Using Quantum ESPRESSO with PBE, runs at several settings were made to find the pressure at which the density of NbAl4Mo (F222) is 5.514 g/cm³, within 0.030 g/cm³. Only the settings 0, 5, 10 and 15 GPa were available for the runs.

Starting at 0 GPa, the calculation returns 5.093 g/cm³.

It is known that pressure raises the density. As the current value was too low, this pointed towards 5 GPa, and that run returned 5.278 g/cm³.

The last two runs give a straight line that meets the target at roughly 11.4 GPa, and the run at the closest available setting, 10 GPa, gives 5.447 g/cm³.

Because the last step was in the right direction but too small, 15 GPa was tried next, further along, and it gives 5.601 g/cm³.

Neither 10 GPa nor 15 GPa meets the tolerance, although the target of 5.514 g/cm³ lies between their results and the two settings are neighbours. The closest result is 5.447 g/cm³, from 10 GPa. Drawing a straight line between both results gives about 12.2 GPa for the target.